At which strain along [111] under uniaxial stress does the minimum direct gap of AlN (rock salt) reach 5.433 eV? We allow a tolerance of 0.020 eV and find the answer with PBEsol+D3 calculations in SIESTA. It helps to know from the start that runs are possible only at -1, 0, +1 and +2 % and at no setting in between.

As a starting point we choose 0 %, and the calculation gives 5.840 eV. So far the value is too high. To learn which way to move, we need a second point, and we take it at +1 %. The result is 5.649 eV.

A straight line through the last two runs reaches the target at about +2.1 %. The nearest setting available is +2 %, and it gives 5.445 eV. So the answer is +2 %, where the value is 5.445 eV. We reached the target of 5.433 eV in three runs.